This section describes how I searched for the thickness of a hydrogen-capped film with (110) faces at which the band gap of GeSiC2 (I-42d) equals 2.96 eV within 0.03 eV, with calculations at the HSE06@PBE level in GPAW 26.7.0. All calculations used structures that had previously been relaxed with PBE. Only 6.4, 7.9, 9.5 and 11.1 Å can be used as settings.

I started at 9.5 Å, which gives 3.09 eV. The value is too high. Since one run alone does not indicate the direction, I tried 6.4 Å next and obtained 3.51 eV.

The last step went in the wrong direction, so I moved to the other side, to 11.1 Å. It gives 2.95 eV. The value is within the tolerance, so the search was complete after three runs.